This study addressed the pressure required for a minimum direct gap of 3.912 eV in CsScTl2F6 (I4/m), within 0.020 eV. The minimum direct gap was calculated with PBEsol using SIESTA 5.4.2. All calculations used structures previously relaxed with r2SCAN. Only the settings 0, 2, 4 and 8 GPa were available for the calculations.

A first calculation was performed at 0 GPa and yielded 4.137 eV. With the first result too high at an end of the available range, all remaining candidates lay on a single side. 2 GPa was tried next and gave 4.021 eV. A linear estimate from the last two runs placed the target near 3.9 GPa. The run at 4 GPa, the closest available setting, yielded 3.915 eV. With this value within the tolerance, the search ended.

The following table records every run described above, in chronological order.

```
pressure (GPa),minimum direct gap (eV)
0,4.137
2,4.021
4,3.915
```